Screening point defects in crystals that contain sulfur for a target change in volume per atom

The question is which of 15 point defects in crystals that contain sulfur reaches a change in volume per atom of 1.8 %, with a tolerance of 0.1 %. Candidates are calculated individually with PBE+D3(BJ) in VASP.

Earlier calculations provide the distance to the site's neighbours of all candidates. They are collected in the table below.

| candidate | crystal structure | defect | mean distance to neighbours (Å) |
|---|---|---|---|
| Al4Se3S | P3m1 | Pb-doped, +3% biaxial strain in the (0001) plane, cell of 32 atoms | 2.760 |
| Ga2In2Se3S | P3m1 | 25% Cd | 2.614 |
| Al4TeSe2S | P3m1 | Bi-doped, cell of 32 atoms | 2.762 |
| NbSbS4 | P-6m2 | 25% W | 2.443 |
| TaNbS4 | P-3m1 | 4.17% Br | 2.734 |
| NbWS4 | R3m | Ta-doped, cell of 24 atoms | 2.446 |
| Sn4SeS7 | Pm | Bi-doped, cell of 24 atoms | 2.732 |
| Hf2TiSe3S3 | P3m1 | 16.7% P | 2.609 |
| TaWSeS3 | P3m1 | Nb-doped, cell of 24 atoms | 2.460 |
| TiMoS4 | P-6m2 | Sc-doped, cell of 24 atoms | 2.490 |
| Re2SeS3 | Pm | P-doped, cell of 24 atoms | 2.483 |
| SbSBr | Pnma | P-doped, cell of 24 atoms | 2.623 |
| PtSnS4 | P3m1 | Bi-doped, cell of 36 atoms | 2.707 |
| WMo3Se4S4 | P3m1 | 8.33% P | 2.414 |
| W2Mo2Se5S3 | P3m1 | In-doped, cell of 36 atoms | 2.718 |

Among point defects in crystals that contain sulfur, a larger distance to the site's neighbours has mostly gone with a larger change in volume per atom in earlier results. The choice of candidates follows this trend.

The search starts with P-doped SbSBr, which gives -0.3 %.

Below target. Next is Bi-doped Al4TeSe2S, chosen for its larger distance to the site's neighbours (2.762 Å), with the result 1.8 %.

This crystal meets the target, which ends the search.